Which of 12 crystals of space group Pmmm that contain oxygen has a volume per atom of 13.95 Å³, within 0.10 Å³? We compute the volume per atom one candidate at a time with PBEsol in GPAW.

The known mean atomic mass of each candidate:

| candidate | mean atomic mass (u) |
|---|---|
| TaNbO4 | 56.31 |
| Ba2ScCu3O7 | 47.87 |
| Si3SnO8 | 27.58 |
| BaMgZrHfO6 | 52.73 |
| SrCaTiSnO6 | 39.03 |
| ZrHfTi6O16 | 33.87 |
| HfTi2NbO8 | 41.26 |
| InSnBrO3 | 60.24 |
| TaSbO5 | 54.67 |
| ZrHfTi2O8 | 41.12 |
| BaSrZrHfO6 | 59.07 |
| BaCaZrHfO6 | 54.31 |

Earlier results show that, for crystals of space group Pmmm that contain oxygen, the volume per atom is mostly larger when the mean atomic mass is higher. This guides which candidate comes next.

1. The search begins with BaCaZrHfO6, at 14.09 Å³.
2. Too high. Next is Ba2ScCu3O7, with the lower mean atomic mass of 47.87 u, giving 12.63 Å³.
3. By a straight line through the last two results, the target lies at a mean atomic mass of about 53.69 u. The closest remaining crystal, BaMgZrHfO6 (52.73 u), gives 13.96 Å³.

That is within tolerance. This crystal is the one looked for, and the search ends.